This brief searches 14 crystals of space group I4mm for one whose density is 8.477 g/cm³, to within 0.200 g/cm³. Each candidate is calculated in turn with r2SCAN+rVV10, using VASP. Already available for all candidates is the mean atomic mass, shown in the table.

```
candidate	mean atomic mass (u)
TiTaNb5N7	56.5
WSnO5	54.6
YScGaN3	40.9
LaFeGe3	82.5
TaSbO5	54.7
SrPb3O4	96.7
HfWO5	63.2
LaAlPbO4	62.4
Sr3PbO4	66.8
GeSnO2	55.8
Ba2SrCaTi4O12	39.3
BaLaAlO4	52.5
YScInN3	48.5
SnPb3O4	100.5
```

Among crystals of space group I4mm, a higher mean atomic mass mostly goes with a higher density, according to earlier results. The search uses this to choose the next candidate.

Calculating TaSbO5 first gives a density of 4.951 g/cm³.

The result lies below the target. The next candidate therefore has a higher mean atomic mass: SnPb3O4, at 100.5 u, which gives 8.776 g/cm³.

Next comes SrPb3O4, whose mean atomic mass of 96.7 u is closest to the linear estimate of 96.9 u. Its result is 8.387 g/cm³.

This is the crystal that was sought, and no further candidates need to be checked.